At what biaxial strain in the (010) plane does the mean nearest-neighbour distance of Si3Ge3N8 (Pm) reach 1.7609 Å, to within 0.0020 Å? We answer this with calculations using PET-MAD-S 1.6 in UPET. Runs are available at -0.8, 0, +0.8 and +1.6 % only, so the answer must be sought among these settings.

Starting at 0 %, the result is 1.7645 Å. Our value is too high at this stage. Since stretching a crystal usually moves its atoms apart, the next setting to try is -0.8 %, and it gives 1.7570 Å. No available setting meets the tolerance. The target, 1.7609 Å, falls between the results at the neighbouring settings -0.8 % and 0 %, and the nearer of them is 0 %, giving 1.7645 Å. Interpolating linearly between the two, we would reach the target at roughly -0.38 %.